## Searching crystals that contain silicon for a target mean nearest-neighbour distance

The search covers 12 crystals that contain silicon and seeks a mean nearest-neighbour distance of 2.6399 Å, within 0.0100 Å, using LDA in VASP for one candidate after another.

Each candidate comes with a known mean atomic mass, given below.

| candidate | structure | mean atomic mass (u) |
|---|---|---|
| Ti2Pt2SiGe | P-4m2 | 97.8 |
| PtSi4 | Ccce | 61.5 |
| Si2Ge3Sn | Imm2 | 65.5 |
| V4MoSi3 | I4/mcm | 48.0 |
| FeSi | CsCl type | 42.0 |
| SiGe | R-3m | 50.4 |
| SiSn7 | P-43m | 107.4 |
| Si3Ge3Sn2 | P3m1 | 67.4 |
| SiSeS | P3m1 | 46.4 |
| Zr2Ru3MoSi3 | Amm2 | 74.0 |
| SiSn | P-6m2 | 73.4 |
| Ru4Si3Ge | R3 | 70.1 |

In earlier results for crystals that contain silicon, the mean nearest-neighbour distance is mostly larger when the mean atomic mass is higher. The candidates are chosen with this in mind. SiSn comes first and gives 2.4709 Å. Since the value lies below the target, the search picks Ti2Pt2SiGe, whose mean atomic mass of 97.8 u is higher. It gives 2.5241 Å. That is too low, so the next candidate has a higher mean atomic mass: SiSn7, with a mean atomic mass of 107.4 u. It gives 2.6975 Å. After three runs, the search stops with no crystal found. The results and the guiding rule give the wanted crystal a mean atomic mass between 97.8 u and 107.4 u, yet none of the untried candidates lies there. SiSn7 comes closest, with 2.6975 Å.